Target: a Grüneisen parameter of 1.749 ± 0.006 for TiN (rock salt). Runs with PBEsol in Quantum ESPRESSO 7.5 vary the pressure until the target is met. Runs are possible only at 0, 2.5, 5, 7.5 and 10 GPa.

We start at 10 GPa and get 1.723. The first run sits at an end of the available range, and its value is too low. This leaves settings on one side only. The next run uses 5 GPa and gives 1.778.

A linear estimate places the target at about 7.6 GPa. Since 7.5 GPa is the nearest available setting, the next run uses it and gives 1.749. With this result inside the tolerance, the search ends. It takes three runs in all.